The target is a density of 5.5 g/cm³, within 0.1 g/cm³. There are 9 crystals of three elements to choose from. Candidates are calculated one by one, using PBE in the unnamed code. The mean atomic mass is already available for all candidates. The table gives it.

```
candidate         mean atomic mass (u)
MgBe2S3 (P4/mmm)                  23.1
Mg2BeS3 (Cmc2_1)                  25.6
NaInCd (P-6m2)                    83.4
BaRhH6 (Fm-3m)                    30.8
Ga2BAs3 (P4/mmm)                  62.5
SiTe4H (R-3m)                     89.9
Al3Si2N3 (R3m)                    22.4
Ga3AsP2 (P6_3mc)                  57.7
AlClF2 (I4/mmm)                   25.1
```

Among crystals of three elements, a higher mean atomic mass mostly goes with a higher density. Earlier results show this. We use it to pick the next candidate. First comes MgBe2S3. Its result is 1.8 g/cm³. Too low. The next candidate needs a higher mean atomic mass. That is NaInCd, at 83.4 u. Its result is 5.3 g/cm³. The last two results define a straight line. That line meets the target at a mean atomic mass near 86.8 u. So SiTe4H is next, at 89.9 u. It yields 6.3 g/cm³. Consider where the search now stands. Judging by the results and the search rule, the wanted mean atomic mass lies between 83.4 u and 89.9 u. Every candidate still untried falls outside this interval. The best result so far is that of NaInCd. It reached 5.3 g/cm³. The search therefore closes without a match.